Searching among crystals that contain lead for a set value of maximum zone-centre phonon frequency without LO shift

The goal is to find, among 13 crystals that contain lead, a crystal with a maximum zone-centre phonon frequency without LO shift of 193.73 cm⁻¹. A deviation of 8.00 cm⁻¹ is accepted. The maximum zone-centre phonon frequency without LO shift of each candidate is computed separately with optB88-vdW in CP2K. Earlier calculations give the mean nearest-neighbour distance for every candidate. The following table lists them.

```
candidate   structure  mean nearest-neighbour distance (Å)
InPbAsI2        P-6m2                                 3.03
Sn4PbS5        I4/mmm                                 2.93
Pb3I5Br          P3m1                                 3.26
PbS         rock salt                                 3.04
HgPbTe2          R-3m                                 3.18
ZnCu2PbS4       I-42m                                 2.38
Pb4TeSeS2          Pm                                 2.93
ScPbAsI2        P-6m2                                 3.02
ZnPbSe2          P3m1                                 2.62
CdPbAs2         I-42d                                 2.72
Ba3PbS4         Pm-3m                                 3.19
Ge3PbSe2S2       Imm2                                 2.63
CdPbS2         P4/mmm                                 2.90
```

Among crystals that contain lead, a larger mean nearest-neighbour distance mostly goes with a lower maximum zone-centre phonon frequency without LO shift. The search uses this rule to choose the next candidate. We start with ZnPbSe2. The calculation gives 207.70 cm⁻¹. Too high, so we move to a larger mean nearest-neighbour distance. The candidate is Ge3PbSe2S2, at 2.63 Å. The calculation yields 243.07 cm⁻¹. The result for Ge3PbSe2S2 moved away from the target, against the rule of thumb. So mean nearest-neighbour distance is not all that counts. Since the result was too high, we chose CdPbAs2, with a larger mean nearest-neighbour distance (2.72 Å). Its result was 188.71 cm⁻¹. The tolerance is met by this crystal. The search took three runs in total.